A search of crystals of four elements for a specified minimum direct gap

We screen 9 crystals of four elements for a minimum direct gap of 0.63 eV, allowing 0.08 eV, with sequential PBE calculations in GPAW.

We list the volume per atom of all candidates, taken from earlier calculations, in the table below.

| candidate | structure | volume per atom (Å³) |
|---|---|---|
| NaLiH2S2 | Pccm | 19.42 |
| Ba2NaLiSb2 | P-62m | 34.19 |
| CuAgHgI4 | P222 | 37.95 |
| Na3CaBiSe4 | P-43m | 32.64 |
| KNaNb2O6 | R3m | 13.02 |
| GaCuAsCl | Cc | 24.36 |
| Sr2NiTeO6 | C2/m | 15.29 |
| MgZn2CdS4 | Pm | 22.26 |
| ZnBe3Hg2Te6 | P3m1 | 28.12 |

The choice of candidates follows a trend seen in earlier results for crystals of four elements. In these, a larger volume per atom usually comes with a smaller minimum direct gap. Our first calculation, for MgZn2CdS4, gives 1.85 eV. Since the result is too high, the next candidate has a larger volume per atom. Na3CaBiSe4 (32.64 Å³) gives 1.96 eV. The result for Na3CaBiSe4 moves away from the target, against the rule of thumb, so the volume per atom is not all that counts. We continue the search. To bring the value down, we move to CuAgHgI4, which has a larger volume per atom (37.95 Å³). Its result is 0.65 eV. With this result inside the tolerance, the search identifies this crystal and concludes after three runs.